This section describes a search for the strain along [001] under uniaxial stress that brings the volume per atom of B2AsN (P-4m2) to 9.486 Å³, with a tolerance of 0.009 Å³. All runs use r2SCAN in VASP. Runs are restricted to the settings -1.6, -0.8, 0, +0.8 and +1.6 %.

Starting at 0 %, the first result is 9.570 Å³. The value obtained so far is too high. Since stretching a crystal usually gives it more volume, the next run is made with -1.6 %, which gives 9.484 Å³. The search therefore ends, the target of 9.486 Å³ having been reached within the tolerance after two runs. An exact value of 9.486 Å³ is expected at roughly -1.563 %, as estimated by interpolation between runs.